# Picking a crystal by its net spin moment per atom from films with (001) faces

Using r2SCAN in VASP 6.6.1, I calculate the net spin moment per atom of 9 films with (001) faces one by one until one comes to 1.07 μB, within 0.04 μB. The crystal structures come from an earlier relaxation with PBE.

Before starting, I list the density of states near the Fermi level of the candidates, which earlier calculations have already provided.

```
candidate      crystal structure                     film  DOS within 0.2 eV of the Fermi level (states/eV per atom)
MnB(001)                       –   8 Å, Mn at the surface                                                      0.473
Fe2Ni3(001)                    –  13 Å, Ni at the surface                                                      0.788
Co3Cu2(001)                 Immm                   12.6 Å                                                      0.804
Ni3Pd2(001)                 C2/m                   10.9 Å                                                      1.056
Mn3CoB4(001)                   –   8 Å, Co at the surface                                                      0.482
SrMnPbO4(001)                  –  12 Å, Pb at the surface                                                      0.088
Sr2VO4(001)               I4/mmm                   19.2 Å                                                      0.332
VO2(001)                  rutile                    5.7 Å                                                      0.392
Fe4B3(001)                  C2/c                   11.2 Å                                                      0.465
```

Among films with (001) faces, earlier results show that a higher density of states near the Fermi level mostly comes with a larger net spin moment per atom. So I use the density of states near the Fermi level to decide which candidate to try. Starting with Sr2VO4(001), I find 0.14 μB. I need a higher value, so I go to a crystal with a higher density of states near the Fermi level. For Co3Cu2(001), with 0.804 states/eV per atom, I get 1.08 μB. This is the crystal I was after, which ends the search.